## Screening crystals of space group R-3 for a crystal with a given minimum direct gap

We want to find, among 14 crystals of space group R-3, one whose minimum direct gap is 4.398 eV to within 0.200 eV. Each candidate is calculated in turn with PBE in GPAW 26.7.0. We begin from the formation energy of each candidate, known from earlier calculations and shown in the table below.

```
candidate,formation energy (eV/atom)
CaSc2SnO6,-2.807
Ba2TaBiO6,-2.510
MgSiO3,-2.650
W3MoO12,-2.051
MgTiSe3,-1.084
SiPbB2O6,-2.189
Na2MoSnO6,-1.813
YScB2O6,-3.064
HfMnO3,-2.529
AlInS3,-0.783
Ti2SnPbO6,-2.115
CaTiO3,-3.095
InCuC2O6,-1.219
AlGaS3,-0.778
```

Earlier results help here. Among crystals of space group R-3, those whose formation energy is higher mostly have a minimum direct gap that is smaller, and this guides the choice.

For MgTiSe3, the first candidate, the result is 0.624 eV. Since the result is too low, we move to CaSc2SnO6, whose formation energy of -2.807 eV/atom is lower. Its result is 4.100 eV. A linear estimate from the last two results suggests a formation energy near -2.955 eV/atom. The closest remaining candidate is YScB2O6, at -3.064 eV/atom, which yields 4.503 eV. This crystal is the one we were looking for, found after three runs.